We looked for the share of Zr replaced by Sc at which the lattice parameter a of ZrB2 (P6/mmm) comes to 3.1118 Å, allowing a tolerance of 0.0020 Å. Each run used LDA in Quantum ESPRESSO. Bear in mind that we can only look at 0, 33.3, 66.7 and 100 %, since those are the settings for which runs can be done here.

At 100 %, the starting point, the result is 3.1018 Å. The first run sat at one end of the available settings and its value came out too low. That leaves only the settings on one side, so the next run uses 33.3 %, which gives 3.1241 Å.

A straight-line estimate through the last two runs lands at about 70 %. Since 66.7 % is the nearest available setting, that was run next, giving 3.1119 Å. The search is finished: the result lies within the tolerance, reached in three runs.